Goal: find, among 12 crystals that contain aluminium, a crystal whose effective hole mass is 0.774 mₑ give or take 0.020 mₑ. Method: PBEsol, code: SIESTA, one crystal per run. We did not relax the structures again here. They come from an earlier relaxation with PBE. Before starting, it helps to have the minimum direct gap of each candidate at hand. These values come from earlier calculations:

| candidate | structure | minimum direct gap (eV) |
|---|---|---|
| Al5As4P | I-4m2 | 1.5 |
| ScAlO3 | cubic perovskite | 2.3 |
| Al3In2B3N8 | Pm | 0.9 |
| YAl3N4 | C2/m | 2.1 |
| La2ScAlO6 | P4/mmm | 2.9 |
| NbAlPb2O6 | P4/mmm | 0.8 |
| TaAlPb2O6 | P4/mmm | 1.4 |
| YSc2Al2GaN6 | C2 | 1.7 |
| Al3BN4 | Cm | 3.9 |
| AlInCdO4 | R3m | 1.0 |
| Al3BP4 | Cm | 0.8 |
| Al3BAs4 | Cm | 0.4 |

Earlier results tell us that for crystals that contain aluminium, the effective hole mass is mostly larger when the minimum direct gap is larger. That guides the choice here.

For Al3BP4, the first candidate, the effective hole mass is 0.399 mₑ. The result is below the target. We move to a larger minimum direct gap and pick TaAlPb2O6 (1.4 eV), which gives 0.479 mₑ. From the two latest results, a straight line gives a minimum direct gap of roughly 3.6 eV. Among those left, Al3BN4 is nearest with 3.9 eV, and its result is 0.782 mₑ. This is close enough to the target of 0.774 mₑ, and the search ends with this crystal after three runs.